The aim is to find the biaxial strain in the (0001) plane at which KNbSe2 (P6_3/mmc) has a band gap of 0.914 eV, to within 0.005 eV. Calculations use r2SCAN in GPAW 26.7.0. The crystal structures were relaxed beforehand with PBE. Only the settings -3, -2, -1 and 0 % can be used.

A first calculation at 0 % yields 0.848 eV. The starting setting was at the edge of the range, and its value is too low. So the search can only move one way. Next is -2 %, with a result of 0.912 eV. The result meets the target of 0.914 eV within the tolerance. The search ends after two runs.